This part searches for a value of the pressure that brings the lattice parameter a of Ni6Ge2P (P-62m) to 6.028 Å. Results within 0.002 Å count as a match. The method is LDA, and the program is SIESTA. The set of possible settings is 0, 2, 4 and 6 GPa, and no others can be run.

I started at 0 GPa. This gives 6.061 Å.

So far the result is too high. Since pressure usually shortens the lattice parameters, the next setting should be 4 GPa. The run with 4 GPa gives 6.027 Å. This result is within the tolerance of the target. The search ends here.